# Point defects in crystals that contain phosphorus: which one has the wanted maximum gap near the Fermi level

This search covers 11 point defects in crystals that contain phosphorus. The goal is a maximum gap near the Fermi level of 1.12 eV, within 0.02 eV. Each candidate is calculated in turn with PBEsol+D3(BJ) in GPAW 26.7.0. The table below lists the distance to the site's neighbours of each candidate. These values come from earlier calculations.

```
candidate	crystal structure	defect	mean distance to neighbours (Å)
Ga2AsP	R3m	12.5% Si	2.3361
AlGa2AsP2	P3m1	Si-doped, cell of 24 atoms	2.3401
AlGaIn2P4	Pm	25% Si	2.4954
ZnSiP2	I-42d	25% Sn	2.4577
B6P	R-3m	Si-doped, cell of 28 atoms	1.9602
GaInP2	P3m1	25% Cd	2.4747
Al2Ga3InP6	Pmm2	16.7% S	2.3641
Al5GaAs3P3	P3m1	S-doped, cell of 36 atoms	2.4193
GaAlP2	P3m1	Si-doped, cell of 36 atoms	2.3876
GaP	zinc blende	12.5% Se	2.5136
Al2Ga4As3P3	P3m1	Ge-doped, cell of 36 atoms	2.4196
```

Earlier results for point defects in crystals that contain phosphorus show a trend. Those with a larger distance to the site's neighbours mostly have a smaller maximum gap near the Fermi level. This trend guides the choice of candidates.

The search starts with S-doped Al5GaAs3P3. The result is 0.84 eV. The last result is too low. A smaller distance to the site's neighbours should help, so Si-doped AlGa2AsP2 (2.3401 Å) is calculated. It gives 1.15 eV. This is too high. So a crystal with a larger distance to the site's neighbours is next: Al2Ga3InP6 with 16.7% S, with 2.3641 Å. It gives 1.11 eV. The result is within the tolerance of the target. This crystal is the answer, found after three runs.